Which of 11 films with (010) faces has an ionisation energy of 6.200 eV, within 0.100 eV? Each candidate is calculated in turn. The calculations use LDA in SIESTA 5.4.2. The geometries were not relaxed in these runs. They had been relaxed with PBE before. Each candidate already has a calculated band gap. The values are as follows.

```
candidate       crystal structure              film  band gap (eV)
GaIn5As6(010)                  Cm             6.5 Å            0.6
GaAlSb2(010)                   Cm             8.8 Å            0.8
Li2TaNbO6(010)               Amm2            13.3 Å            3.1
Ga3SbAs2(010)                Imm2            18.8 Å            0.3
Sc2AlInN4(010)               C2/m             6.4 Å            0.5
Zn4SeS3(010)                   Cm             7.8 Å            2.4
K2TaAgS4(010)                Fddd            13.5 Å            1.9
Mg4Te3Se(010)                  Cm             4.5 Å            3.0
Si2GeN4(010)               P2_1/m             7.5 Å            0.8
Si5Ge(010)                   Imm2  11.7 Å, H-capped            0.9
ZrO2(010)                  Pca2_1            15.3 Å            3.2
```

Earlier results for films with (010) faces show a trend. Those with a larger band gap mostly have a higher ionisation energy. This guides the choice. The rule applies only to films with (010) faces.

The search starts with Ga3SbAs2(010). The result is 4.732 eV.

The result is below the target. So a crystal with a larger band gap comes next: K2TaAgS4(010), at 1.9 eV. It yields 5.125 eV.

That is too low. The next candidate has a larger band gap. It is Li2TaNbO6(010), with a band gap of 3.1 eV. It gives 7.862 eV.

A straight line through the last two results puts the target at a band gap of about 2.4 eV. Of the remaining candidates, Zn4SeS3(010) comes nearest, at 2.4 eV. It gives 6.267 eV.

The match is found. The search ends here, after four runs.